This section determines the biaxial strain in the (0001) plane for which Co3CuAg2 (P3m1) attains a strain normal to the plane of -0.649 %, to within 0.100 %, using PBE calculations in VASP. It should be kept in mind that the runs are restricted to the settings -1.6, -0.8, +0.8 and +1.6 %.

The initial run is made at -1.6 % and gives 1.223 %. So far the value is too high. Since a crystal that is stretched in a plane usually gets thinner across it, the next setting should lie on the side that corrects this, and -0.8 % was chosen. It gave 0.619 %. A straight line through the last two results reaches the target at about +0.88 %. The nearest available setting is +0.8 %, which gives -0.628 %. This result lies close enough to the target, so no further runs are needed.